At what share of Fe replaced by Co does the net spin moment per atom of TiFe (CsCl type) reach 0.23 μB, within 0.02 μB? Calculations with PBE in the unnamed code answer the question. The calculations could be run only at 25, 50, 75 and 100 %.

At 100 %, the first calculation yields 0.44 μB. The first result, from an end of the range, was too high. All remaining settings lie on one side of it. The next choice is 75 %. That run returns 0.34 μB. Following a straight line through the last two points leads to about 47 %. The nearest setting on offer is 50 %, and it yields 0.22 μB. This result is close enough to the target of 0.23 μB. The search is over after three runs.